Among 16 films with (11-20) faces that contain silver, which one has a density of states near the Fermi level of 0.39 states/eV per atom, to within 0.03 states/eV per atom? Each candidate is calculated in turn with PBEsol, using VASP 6.6.1. The following table gives the mean nearest-neighbour distance for each candidate, as found in earlier calculations.

| candidate | crystal structure | film | mean nearest-neighbour distance (Å) |
|---|---|---|---|
| AgAu(11-20) | WC type | 4.3 Å | 2.78 |
| Ag6Au(11-20) | R-3 | 7.6 Å | 2.77 |
| InNiAg(11-20) | P3m1 | 6.6 Å | 2.64 |
| Ni3Cu2Ag(11-20) | – | 7 Å, Ag at the surface | 2.41 |
| AlCo3Ag2(11-20) | – | 8 Å, Al at the surface | 2.40 |
| BaGaAg2(11-20) | R-3m | 6.9 Å | 2.84 |
| AgAu2Sn(11-20) | P-6m2 | 8.4 Å | 2.73 |
| AlCuAg(11-20) | P3m1 | 7.0 Å | 2.53 |
| Al3CuAg(11-20) | P3m1 | 8.4 Å | 2.52 |
| Ag2O(11-20) | CdI2 type | 4.6 Å | 2.24 |
| Co3CuAg2(11-20) | – | 8 Å, Cu at the surface | 2.37 |
| CrAgTe2(11-20) | P-3m1 | 4.2 Å | 2.68 |
| Ag2Au3Hg(11-20) | – | 9 Å, Hg at the surface | 2.81 |
| Al4Ag3(11-20) | R3m | 7.3 Å | 2.69 |
| AlAg(11-20) | WC type | 10.2 Å | 2.69 |
| ZnAg2Au3(11-20) | – | 9 Å, Zn at the surface | 2.72 |

To guide the choice, we rely on earlier results for films with (11-20) faces that contain silver: where the mean nearest-neighbour distance is larger, the density of states near the Fermi level is mostly lower.

For CrAgTe2(11-20), the first candidate, the calculated density of states near the Fermi level is 0.51 states/eV per atom. Too high. A larger mean nearest-neighbour distance should help, so Ag6Au(11-20) is next, with a mean nearest-neighbour distance of 2.77 Å. It gives 0.25 states/eV per atom. From a straight line through the two most recent results, we need a mean nearest-neighbour distance of about 2.72 Å. ZnAg2Au3(11-20), with 2.72 Å, is the closest of the remaining candidates and gives 0.29 states/eV per atom. Too low. A smaller mean nearest-neighbour distance should help, so Al4Ag3(11-20) is next, with a mean nearest-neighbour distance of 2.69 Å. It gives 0.37 states/eV per atom. As this falls within the tolerance, the search ends with this crystal, after four runs in total.